## A beginner's guide to choosing among crystals with the rock-salt structure by minimum direct gap

Using r2SCAN+rVV10 in VASP, we calculate the minimum direct gap of one candidate at a time, looking among 12 crystals with the rock-salt structure for one that gives 3.363 eV within 0.200 eV.

Each candidate's mean atomic mass is known in advance and appears in the table.

| candidate | mean atomic mass (u) |
|---|---|
| MgO | 20.2 |
| AlN | 20.5 |
| AgBr | 93.9 |
| PbTe | 167.4 |
| LiF | 13.0 |
| CaO | 28.0 |
| RbH | 43.2 |
| ScN | 29.5 |
| TlF | 111.7 |
| KF | 29.0 |
| YN | 51.5 |
| CaS | 36.1 |

When we look at earlier results for crystals with the rock-salt structure, a higher mean atomic mass tends to go with a smaller minimum direct gap. That gives us a sensible way to choose.

1. To begin, we take TlF, which gives 2.210 eV.
2. Too low. The next candidate should have a lower mean atomic mass, so we take AgBr, at 93.9 u, and get 3.232 eV.

This is within the tolerance of the target, so this crystal is the one we were looking for.